Matching a wanted band gap across crystals of space group C2/c

Which of 11 crystals of space group C2/c has a band gap of 1.447 eV, within 0.200 eV? We calculate the band gap for one candidate at a time, with PBEsol in GPAW.

The table below shows the formation energy for each candidate, taken from earlier calculations.

| candidate | formation energy (eV/atom) |
|---|---|
| CsAlS2 | −1.3552 |
| K2Bi4S7 | −0.6003 |
| Cu2PtO2 | −0.1102 |
| GeSn3 | 0.0493 |
| InAgO | −0.3036 |
| ScAlInN3 | −0.9559 |
| Na3ClF2 | −2.3471 |
| Zr3HfSe8 | −1.2073 |
| FeAs4 | −0.1464 |
| Al2O3 | −2.9061 |
| Li7NbAs4 | −0.6606 |

We draw on earlier results for crystals of space group C2/c. In these, a higher formation energy mostly means a smaller band gap. That steers the choice.

1. Candidate one is FeAs4. The calculation gives 0.154 eV.
2. Too low. Li7NbAs4 has a lower formation energy, −0.6606 eV/atom. Its result is 1.376 eV.

So this crystal is the one we want. The search ends.